Among 9 crystals of two elements, I'm looking for one whose minimum optical phonon frequency comes to 290 cm⁻¹, within 4 cm⁻¹. Method: HSEsol in the unnamed plane-wave code, one candidate per run.

The candidates, with their mean atomic mass, which is known already:

```
candidate,structure,mean atomic mass (u)
Zr2N,CdI2 type,65.48
MoB,Cmcm,53.38
PtRu3,Cu3Au type,124.57
IrMo,Pmma,144.09
NiS,NiAs type,45.38
V2Ga,I4/mmm,57.20
V2Al,I4/mmm,42.96
Hf2N,CdI2 type,123.66
V2In,I4/mmm,72.23
```

For crystals of two elements, previous results show the minimum optical phonon frequency is mostly lower where the mean atomic mass is higher. We use this to pick the next candidate.

Zr2N goes first and comes out at 163 cm⁻¹. The result is below the target, so the next candidate should have a lower mean atomic mass. V2Al has 42.96 u and comes out at 291 cm⁻¹. So this crystal is the one, and no further candidates need checking.